Among 11 crystals of space group P4/nmm that contain fluorine, one with a density of 6.127 g/cm³ is sought. The tolerance is 0.100 g/cm³. Candidates are calculated one after another with LDA in SIESTA. For every candidate, the mean atomic mass is already known. It is given in the table below.

```
candidate  mean atomic mass (u)
BaSrF4                       50
Sb2POF                       62
SrCdSbF                      85
SnPbF4                       67
SrBrF                        62
BaZnAsF                      74
CaClF                        32
BaClF                        64
SrClF                        47
In2BiF                      114
SrCdAsF                      73
```

The choice of candidates is guided by earlier results. For crystals of space group P4/nmm that contain fluorine, those with a higher mean atomic mass mostly have a higher density.

Candidate 1 is In2BiF, with a density of 7.719 g/cm³.

The result is too high. So the search turns to a lower mean atomic mass. The choice is BaZnAsF, at 74 u. Its result is 6.144 g/cm³.

The target of 6.127 g/cm³ is reached within the tolerance. This crystal is the answer, found after two runs.